### Tuning the transverse strain of LaAlO3 (cubic perovskite) by strain along [110] under uniaxial stress

For LaAlO3 (cubic perovskite), the strain along [110] under uniaxial stress is varied until the transverse strain is within 0.060 % of 0.249 %. The runs use PET-OMAD-S in UPET. No runs can be made at settings other than -3, -1.5, +1.5 and +3 %.

At +3 %, the first calculation gives -0.567 %. The value so far is too low. Since a crystal that is stretched in one direction usually shrinks across it, the next setting is +1.5 %, which gives -0.267 %. A straight line through the last two runs reaches the target at about -1.1 %. The nearest available setting is -1.5 %, which gives 0.282 %. This meets the target within the tolerance. The search ends after three runs.

Runs described in this section are collected below in the order they were carried out.

| strain (%) | transverse strain (%) |
|---|---|
| 3 | -0.567 |
| 1.5 | -0.267 |
| -1.5 | 0.282 |